Calculations with PET-MAD-S 1.6 in UPET 0.3.1 determine which biaxial strain in the (10-10) plane brings the density of KSnAs (P6_3mc) to 4.16 g/cm³, within 0.01 g/cm³. For this search, runs are limited to -2, -1, 0, +1 and +2 %.

Starting point: 0 %, with a result of 4.10 g/cm³.

So far the result is too low. It is known that stretching a crystal usually lowers its density. The next setting is therefore −2 %, and it yields 4.21 g/cm³.

A straight line through the two latest results gives about −1.1 %. The nearest setting that can be used is −1 %. It gives 4.16 g/cm³.

The value is within the tolerance. The search ends.